The share of Hf replaced by Zr at which the mean nearest-neighbour distance of Hf2S (P6_3/mmc) reaches 2.626 Å within 0.001 Å is sought. It is determined by r2SCAN calculations with VASP. Results can be obtained at 0, 37.5, 50, 87.5 and 100 % and at no intermediate or additional settings.

The calculation at 50 % yields 2.630 Å. Since the result is too high and one run does not show the direction, 0 % is tried next. The result is 2.622 Å.

From a straight line through the last two results, the target is expected at about 25 %. The run at 37.5 %, the nearest possible, gives 2.625 Å. This is within the tolerance, and the search ends.